### How the pressure changes the mean nearest-neighbour distance of BN (wurtzite)

Which pressure gives BN (wurtzite) a mean nearest-neighbour distance of 1.557 Å? We accept any result within 0.001 Å. To find out, we run PBEsol calculations in Quantum ESPRESSO. Keep in mind that only a few settings are available. They are 0, 2.5, 5, 7.5 and 10 GPa.

Let us start with 7.5 GPa. The result is 1.550 Å. The current value is too low. Here the physics helps, since pressure usually brings the atoms closer together. The next setting is therefore 2.5 GPa. It gives 1.557 Å. That is what we wanted. The target of 1.557 Å is reached within the tolerance, and the search ends after two runs.